**Tuning the linear thermal expansion coefficient at 300 K of ScAs (rock salt) by pressure**

For ScAs (rock salt), which pressure gives a linear thermal expansion coefficient at 300 K of 8.88 ×10⁻⁶/K within 0.30 ×10⁻⁶/K? Calculations with PET-OMAD-S in UPET 0.3.1 decide. Only the settings 0, 5, 10 and 15 GPa are available for calculation.

At 15 GPa, the first run gives 6.05 ×10⁻⁶/K.

Since the first run already sat at an end of the range and came out too low, every remaining candidate lies on one side of it. Next: 10 GPa. Result: 8.70 ×10⁻⁶/K. The target is 8.88 ×10⁻⁶/K, and this result is within the tolerance. Total: two runs.